The question is at which pressure the mean nearest-neighbour distance of Ta2Nb2CN3 (P4/mmm) reaches 2.2112 Å, within 0.0009 Å. This can be answered with calculations using PBE in VASP. Of all the settings one might want, only 0, 2, 4, 6 and 8 GPa can actually be computed.

The first run, at 0 GPa, gives 2.2156 Å.

Here it helps to recall that pressure usually brings the atoms closer together. The value is currently too high, so the next run uses 2 GPa and gives 2.2111 Å.

This result is close enough to 2.2112 Å, and the search ends after two runs.

Exactly 2.2112 Å would lie at about 1.96 GPa, judging by interpolation between the runs.